It is asked which of 17 crystals of four elements has a mean nearest-neighbour distance of 1.979 Å, within 0.030 Å. The mean nearest-neighbour distance is calculated with SevenNet-0 in SevenNet for one candidate at a time. The following table gives the mean atomic mass of the candidates, which is available before any calculation is made.

| candidate | structure | mean atomic mass (u) |
|---|---|---|
| ZnCd2HgS4 | P3m1 | 77.4 |
| ZnHgTeS | R3m | 106.4 |
| TiTaNbO6 | C2/m | 46.4 |
| SrAgSF | P4/nmm | 61.6 |
| HfNb2CN2 | P3m1 | 67.4 |
| AlGa2As2P | Pm | 57.9 |
| SrNbAl2O6 | R32 | 33.0 |
| Zr4Cu4HgGe | Cmmm | 89.2 |
| AlGaSbP | P3m1 | 62.4 |
| Ag6AsNO8 | P23 | 54.0 |
| Na2LiAg2F5 | Imm2 | 36.4 |
| MgZrAl2O6 | Imm2 | 26.5 |
| Fe5CoCuPt | P4/mmm | 74.6 |
| MnFeNiPd | P4mm | 69.0 |
| Co3Ni5Si3Ge5 | Pm | 57.4 |
| Ce2ZrNiO6 | Fm-3m | 52.6 |
| CaLi4CdGe2 | R-3m | 40.7 |

In earlier results for crystals of four elements, the mean nearest-neighbour distance mostly rises with the mean atomic mass, a higher mean atomic mass going with a larger mean nearest-neighbour distance. This trend guides the selection.

The search begins with AlGaSbP, and its mean nearest-neighbour distance is found to be 2.452 Å. The value is too high. The next candidate is therefore SrNbAl2O6, whose mean atomic mass is lower, at 33.0 u, and for which 1.971 Å is obtained. Since this value lies within the tolerance, the crystal is identified as the one that was sought, two runs having been made in all.